A screen of crystals that contain silicon for a chosen minimum direct gap

The task was to find a crystal with a minimum direct gap of 5.931 eV, within 0.100 eV, among 11 crystals that contain silicon. Calculations used SCAN in VASP, one crystal after another. We did not relax the structures here. That had been done earlier with PBEsol.

We already had the mean atomic mass of all candidates. Here it is.

| candidate | mean atomic mass (u) |
|---|---|
| SiGeSnS6 (P2) | 45.8 |
| TiSiO4 (F-43m) | 23.3 |
| SiGeSn2O8 (Pm) | 38.8 |
| HfSiO4 (Cmmm) | 45.1 |
| SiGe2SnO8 (Cmmm) | 35.0 |
| Si3Ge2 (R-3m) | 45.9 |
| Si3Ge (R3m) | 39.2 |
| SiGeSn2O8 (Imm2) | 38.8 |
| MgSiN2 (R-3m) | 20.1 |
| SiGe (P-6m2) | 50.4 |
| Si2SnO6 (C222) | 30.1 |

Among crystals that contain silicon, a higher mean atomic mass had mostly gone with a smaller minimum direct gap in earlier results. We used this to choose.

We started with HfSiO4. It gave 2.319 eV. This was too low. We picked TiSiO4, with a lower mean atomic mass of 23.3 u. The result was 4.829 eV. The value fell short, so we moved to a lower mean atomic mass. MgSiN2, at 20.1 u, gave 5.919 eV. This was the crystal we were looking for. The search stopped.